Which of 12 crystals that contain mercury has a maximum zone-centre phonon frequency without LO shift of 75.1 cm⁻¹, within 9.0 cm⁻¹? I calculate the maximum zone-centre phonon frequency without LO shift with r2SCAN in GPAW, one candidate at a time.

The bulk modulus of each candidate is known from earlier calculations and is listed below.

<table>
<tr><th>candidate</th><th>bulk modulus (GPa)</th></tr>
<tr><td>SrHg (CsCl type)</td><td>32.49</td></tr>
<tr><td>HgTe (zinc blende)</td><td>40.28</td></tr>
<tr><td>HgTe (wurtzite)</td><td>39.42</td></tr>
<tr><td>BaHg (CsCl type)</td><td>26.54</td></tr>
<tr><td>HgSe (zinc blende)</td><td>49.79</td></tr>
<tr><td>HgCdSe2 (P-4m2)</td><td>51.02</td></tr>
<tr><td>Hg3Se2S (I-4m2)</td><td>52.27</td></tr>
<tr><td>HgS (zinc blende)</td><td>57.72</td></tr>
<tr><td>Zn3HgSe2S2 (P3m1)</td><td>65.42</td></tr>
<tr><td>HgS (P6_3mc)</td><td>57.90</td></tr>
<tr><td>Zn2HgTe2S (P3m1)</td><td>49.73</td></tr>
<tr><td>GaAgHg2Te4 (I-4)</td><td>43.11</td></tr>
</table>

In earlier results for crystals that contain mercury, the maximum zone-centre phonon frequency without LO shift mostly rises with the bulk modulus, so a higher bulk modulus points to a higher maximum zone-centre phonon frequency without LO shift. I picked candidates on that basis.

1. I start with GaAgHg2Te4, whose maximum zone-centre phonon frequency without LO shift comes out at 200.3 cm⁻¹.
2. That is too high, so I take a crystal with a lower bulk modulus next: SrHg, with 32.49 GPa. It gives 88.3 cm⁻¹.
3. Since the value is above the target, I choose BaHg, whose bulk modulus is lower at 26.54 GPa. Its result is 70.5 cm⁻¹.

This is the crystal I was looking for.